# Screening crystals that contain carbon by effective electron mass

Among 9 crystals that contain carbon, which one has an effective electron mass of 0.74 mₑ, to within 0.02 mₑ? Each candidate is calculated in turn with LDA, using CP2K 2026.2.

The table below lists the band gap of every candidate, taken from earlier calculations.

```json
[
  {"candidate": "Si4PbC5 (I-4)", "band gap (eV)": 1.8},
  {"candidate": "YAlCO (P6_3mc)", "band gap (eV)": 1.3},
  {"candidate": "ZnCdC2O6 (R-3)", "band gap (eV)": 3.3},
  {"candidate": "Si2SnCO8 (P-4m2)", "band gap (eV)": 3.5},
  {"candidate": "SnC (R3m)", "band gap (eV)": 1.6},
  {"candidate": "Mg2C (antifluorite)", "band gap (eV)": 1.9},
  {"candidate": "SiC3 (P-4m2)", "band gap (eV)": 1.3},
  {"candidate": "CaMgSiCO6 (R3)", "band gap (eV)": 4.3},
  {"candidate": "Si7PbC8 (Pm)", "band gap (eV)": 1.2}
]
```

Previous work on crystals that contain carbon shows that a larger band gap mostly comes with a larger effective electron mass, which gives us a sensible order in which to try the candidates.

For SiC3, the first candidate, the calculated effective electron mass is 0.47 mₑ.

The value lies below the target, and the next choice is therefore ZnCdC2O6, with a larger band gap of 3.3 eV. Its result is 0.74 mₑ.

That matches the target of 0.74 mₑ within the tolerance, and the search is complete after two runs.